Calculations with PBEsol in the unnamed plane-wave code determine the pressure at which Sr2CaF6 (Immm) has a minimum direct gap of 7.3 eV, to within 0.1 eV. Runs are available only at 0, 5, 10 and 15 GPa.

The search begins at 10 GPa, with a result of 7.6 eV.

Above target, direction not yet known. A second run at 0 GPa yields 7.0 eV.

From a straight line through the two latest results, the target is expected near 5.0 GPa. At 5 GPa, the nearest setting available, the result is 7.3 eV.

The result lies within tolerance. Total: three runs.